The aim is to find the thickness of a film with (010) faces at which CuAgS (Cmcm) attains an ionisation energy of 4.98 eV, to within 0.02 eV. Calculations with PBE+D3(BJ) in SIESTA 5.4.2 provide the answer. The crystal structures rest on a relaxation with PBE, carried out before the present calculations. Runs are available at 3.4, 6.8, 10.3 and 13.7 Å and at no other settings.

The first run, at 3.4 Å, gives 5.24 eV.

With the first run at the edge of the range and its value too high, every remaining candidate lies on one side. The search turns to 6.8 Å and obtains 4.97 eV. This is within the tolerance of the target value, so the search ends.